We search 13 crystals of space group P-43m that contain carbon for a Debye temperature of 459.7 K within 40.0 K. The Debye temperature of each candidate is calculated separately with PET-OMat-S in UPET 0.3.1. Earlier calculations provide the mean nearest-neighbour distance for every candidate. The following table collects these values.

| candidate | mean nearest-neighbour distance (Å) |
|---|---|
| Si4Ge3C | 2.158 |
| MoSi3C4 | 1.929 |
| Mo3SiC4 | 1.948 |
| Si3C5 | 1.743 |
| GeC7 | 1.655 |
| Si5C3 | 1.998 |
| Ta3SiC4 | 1.989 |
| Ge5C3 | 2.100 |
| Si4GeC3 | 2.005 |
| WSi3C4 | 1.933 |
| Si7C | 2.137 |
| Ge7C | 2.247 |
| Si3SnC4 | 1.951 |

Earlier results for crystals of space group P-43m that contain carbon show that those with a larger mean nearest-neighbour distance mostly have a lower Debye temperature. This guides the choice among the candidates. The first calculation, for Ge5C3, gives 534.0 K. Too high a result calls for a larger mean nearest-neighbour distance. The candidate Si4Ge3C, at 2.158 Å, gives 453.8 K. The crystal therefore meets the target. No further candidates were examined.